# Screening of crystals of three elements for a target Drude plasma energy

Sought: a crystal, out of 11 crystals of three elements, whose Drude plasma energy is within 0.200 eV of 4.581 eV. Method: LDA. Program: SIESTA. One candidate per run. The calculations used structures previously relaxed with PBEsol. The Fermi velocity of each candidate, known from earlier calculations, is listed below.

```
candidate  structure  mean Fermi velocity (×10⁵ m/s)
WMoN2           Pmm2                           5.599
NbSiC2         P-4m2                           3.540
TaSiC2          R-3m                           6.658
TiWN            P3m1                           5.465
TiWC            P3m1                           2.202
HfWC            P3m1                           2.248
NbMoN2          Pmm2                           4.644
Li2MgPb      Heusler                           8.788
WSiGe           I4mm                           4.937
HfWSi           P3m1                           3.635
MoSiC2         P-4m2                           3.974
```

For crystals of three elements, earlier results indicate that the Drude plasma energy is mostly higher when the Fermi velocity is higher. This is used to select candidates. TiWN is taken first. Result: 5.423 eV. The result is too high. NbMoN2, with a lower Fermi velocity of 4.644 ×10⁵ m/s, follows and gives 4.964 eV. Linear estimate from the last two points: target at a Fermi velocity of about 3.959 ×10⁵ m/s. Closest remaining candidate: MoSiC2, at 3.974 ×10⁵ m/s. Result: 5.440 eV. The result for MoSiC2 moved away from the target, against the rule of thumb. The Fermi velocity is therefore not all that counts. The search continues. Since the result exceeds the target, the search turns to NbSiC2, whose Fermi velocity is lower, at 3.540 ×10⁵ m/s. Its result is 4.615 eV. This crystal satisfies the tolerance for the target value 4.581 eV, which ends the search after four runs.